# Target maximum zone-centre phonon frequency without LO shift for SiO2 (rutile): search over pressure

For SiO2 (rutile), the pressure giving a maximum zone-centre phonon frequency without LO shift of 961 cm⁻¹ within 2 cm⁻¹ is located by calculations with PBEsol in Quantum ESPRESSO 7.5. Calculations are available only at the following settings: 0, 2, 4 and 8 GPa.

At 0 GPa, the first run yields 927 cm⁻¹. The first run used the extreme setting at one end of the available range, and its value was already too low. Only settings on one side of it could therefore raise the value, and the next run used 2 GPa, which gave 935 cm⁻¹. From a straight line through the two latest runs, the target lies at about 8.5 GPa. The nearest setting available is 8 GPa. It gives 960 cm⁻¹. The deviation from the target is within the tolerance. The search therefore ends.